Among 13 crystals of space group C2, we look for one with a Debye temperature of 384.6 K, to within 10.0 K. Candidates are calculated one after another with PBEsol in VASP 6.6.1.

Earlier calculations give the volume per atom for each candidate, as listed below.

| candidate | volume per atom (Å³) |
|---|---|
| Ga3AsP2O12 | 13.262 |
| Li2Ga2TeS3 | 21.763 |
| Al6Sb2As3P | 24.464 |
| MgZn2Cd3S6 | 22.443 |
| TiGe2O6 | 15.238 |
| Te8O | 29.020 |
| Mg2Ge2SbAs2P | 25.356 |
| ZnBeGe2As2P2 | 19.682 |
| Al6Sb2AsP3 | 23.550 |
| Si3Ge2SnN8 | 11.004 |
| Cd2Ge2AsP3 | 22.837 |
| YAl2Ga2InN6 | 12.617 |
| Rb2NaTi2AgO6 | 14.996 |

For crystals of space group C2, earlier results indicate that the Debye temperature is mostly lower where the volume per atom is larger. The choice of candidates follows this trend.

1. For Al6Sb2As3P, the first candidate, the calculated Debye temperature is 352.1 K.
2. To raise the result, Al6Sb2AsP3 is taken next, with a smaller volume per atom of 23.550 Å³. It gives 384.4 K.

This crystal meets the target 384.6 K within the tolerance, so it is the one sought. The search ends after two runs.